Question: which of 11 crystals of space group Pmn2_1 that contain boron has a density of states near the Fermi level of 0.59 states/eV per atom, within 0.02 states/eV per atom? The density of states near the Fermi level is calculated with PBEsol in VASP, one candidate at a time. The table lists the mean nearest-neighbour distance of each candidate, as known from earlier calculations.

| candidate | mean nearest-neighbour distance (Å) |
|---|---|
| HgSiB2C | 1.89 |
| ZnSiB2C | 1.84 |
| Mn2SiB | 2.13 |
| NiPdB2 | 1.97 |
| CoPtB2 | 1.96 |
| HgSnB2C | 2.00 |
| Mn2GeB | 2.12 |
| MnCoB2 | 1.96 |
| GaBSbN | 1.84 |
| Mn2GaB | 2.11 |
| CrCoB2 | 1.94 |

For crystals of space group Pmn2_1 that contain boron, earlier results suggest that the density of states near the Fermi level is mostly higher where the mean nearest-neighbour distance is larger, so the choice follows the mean nearest-neighbour distance.

NiPdB2 comes first. Its density of states near the Fermi level is 0.38 states/eV per atom.

Since the result falls short of the target, the next candidate is chosen with a larger mean nearest-neighbour distance. This is Mn2GaB, with a mean nearest-neighbour distance of 2.11 Å, and its calculation yields 0.58 states/eV per atom.

The result meets the target of 0.59 states/eV per atom, which ends the search with this crystal.